**Finding the right biaxial strain in the (001) plane for a chosen strain normal to the plane in AlGaIn2O6 (Cm)**

At which biaxial strain in the (001) plane does the strain normal to the plane of AlGaIn2O6 (Cm) reach 0.3 %, to within 0.1 %? Calculations with PET-OMAD-S in UPET 0.3.1 can answer that. The calculations can only be run at a fixed set of settings: -1.6, -0.8, +0.8 and +1.6 %.

The first run, at -1.6 %, gives 0.7 %.

It is well established that a crystal that is stretched in a plane usually gets thinner across it. Given that the current value is too high, -0.8 % is the natural next choice, and it yields 0.3 %.

That meets the target within the tolerance, so no further runs are needed.